The biaxial strain in the (0001) plane at which YTaCu8Ag2 (R3m) attains a given volume per atom

The question is at which biaxial strain in the (0001) plane the volume per atom of YTaCu8Ag2 (R3m) reaches 14.59 Å³, within 0.03 Å³. Calculations with SevenNet-l3i5 in SevenNet 0.13.0 answer it. No settings other than -2, -1, 0, +1 and +2 % were accessible to the calculations.

At 0 %, the first run yields 14.33 Å³.

The value so far is too low. Since stretching a crystal usually gives it more volume, the next setting is +1 %, which gives 14.47 Å³.

By a linear estimate from the last two runs, the target lies at about +1.9 %. The nearest setting, +2 %, yields 14.61 Å³.

This falls within the tolerance, which concludes the search.